# Finding the share of Cd replaced by Mg that gives Cd4Te2SeS (Pmm2) the lattice parameter a we want

To find the share of Cd replaced by Mg at which the lattice parameter a of Cd4Te2SeS (Pmm2) comes to 4.405 Å (within 0.003 Å), I did a series of PBEsol calculations with VASP. Keep in mind that the calculations can only be done at 0, 25, 50, 75 and 100 %.

Starting at 75 %, the calculation gave 4.359 Å.

Since the value was too low and a single run gives no direction, I tried 25 % next and got 4.397 Å.

The step was in the right direction but too short, so the next run was at 0 %, giving 4.411 Å.

Neither of the adjacent settings 0 % and 25 % gets within the tolerance, although 4.405 Å lies between what they give. The best of them is 0 %, with 4.411 Å. By linear interpolation the target would be reached at about 11 %, which is not one of the available settings.